For Ge2SnPb (Pmm2), the aim is a density of 6.231 g/cm³ within 0.009 g/cm³. The biaxial strain in the (100) plane is varied, and each setting is calculated with PBEsol in CP2K 2026.2. Only the settings -2.4, -1.6, -0.8 and 0 % were available for the runs.

At -0.8 %, the starting point, the result is 6.257 g/cm³.

Because stretching a crystal usually lowers its density, a result that is too high tells us which side of the range to try next. We therefore choose 0 % and obtain 6.213 g/cm³.

The target of 6.231 g/cm³ lies between the results for -0.8 % and 0 %. These are neighbouring settings, and neither is within the tolerance, so the search stops without a match. Of the two, 0 % is closer, at 6.213 g/cm³. Drawing a straight line between the results, the target would be reached at about -0.33 %.